The strain along [100] under uniaxial stress at which Nb2Mo3 (C2/m) attains a specified volume per atom

At which strain along [100] under uniaxial stress does the volume per atom of Nb2Mo3 (C2/m) reach 16.62 Å³, within 0.01 Å³? This is determined here through MACE-MPA-0 calculations in MACE 0.3.16. Only the settings -1, 0, +1 and +2 % are accessible to the calculations.

Starting at 0 %, the value obtained is 16.58 Å³. At this stage the result is too low. It is known that stretching a crystal usually gives it more volume. The search therefore moves to +1 %, where the value is 16.61 Å³. The target is thereby reached within the tolerance, which ends the search after a total of two runs.